For BaNi2As2 (C2/m), the task is to tune the biaxial strain in the (001) plane until the density is 6.704 g/cm³ to within 0.020 g/cm³. The calculations were done with PBE in VASP 6.6.1. We can only run at -2, -1, 0, +1 and +2 %, which means the closest match among those is the best we can report.

At 0 %, the first calculation comes out at 6.553 g/cm³. The value so far is too low. Since stretching a crystal usually lowers its density, the next setting to try is -1 %, which gave 6.634 g/cm³. A straight line through the last two runs hits the target at about -1.9 %. The nearest setting available is -2 %, which gives 6.714 g/cm³. That's within the tolerance, so the search is done.